# Matching the volume per atom of InAs (zinc blende) to a target value through the share of In replaced by Al

The aim is a volume per atom of 22.2 Å³ for InAs (zinc blende), within 0.3 Å³. The share of In replaced by Al required is searched for with PBEsol+D3(BJ) in VASP 6.6.1. Calculations are available for 0, 25, 50, 75 and 100 % only.

Starting at 0 %, a value of 27.4 Å³ is obtained. Since the value at the extreme setting was already too high, the search is limited to the settings on one side. 50 % is tried next and gives 24.7 Å³. Linear estimation from the last two results gives about 96 %. At 100 %, the nearest setting available, 22.3 Å³ is obtained. The target of 22.2 Å³ is met within the tolerance, and the search is stopped.